Finding the strain along [1-100] under uniaxial stress that gives NbSiC2 (R3m) a chosen mean nearest-neighbour distance

We want the mean nearest-neighbour distance of NbSiC2 (R3m) to come to 1.9571 Å, give or take 0.0004 Å, by changing the strain along [1-100] under uniaxial stress. Each run is a calculation with PET-OMAD-S in UPET. Only the following settings are available for runs: -1.5, -0.75, 0, +0.75 and +1.5 %.

At −0.75 %, the starting point, the result is 1.9493 Å. Our current result is too low. We know that stretching a crystal usually moves its atoms apart, and this tells us to move to +0.75 %. There the value is 1.9558 Å. We moved in the right direction, but not far enough. The next run, at +1.5 %, gives 1.9569 Å. That is within the tolerance, and the search is complete.